Calculations with PET-MAD-S 1.6, performed in UPET, are used to find the strain along [100] under uniaxial stress that brings the transverse strain of TiAg (P4/nmm) to 0.64 % within 0.06 %. Runs can be carried out at -1.5, -0.75, +0.75 and +1.5 % and at no other settings.

The first calculation, at -0.75 %, gives 0.32 %. It is known that a crystal that is stretched in one direction usually shrinks across it. With the value so far too low, -1.5 % was therefore calculated next, giving 0.61 %. The result therefore agrees with the target of 0.64 % within the tolerance, so no further runs were made. In total, two runs were required.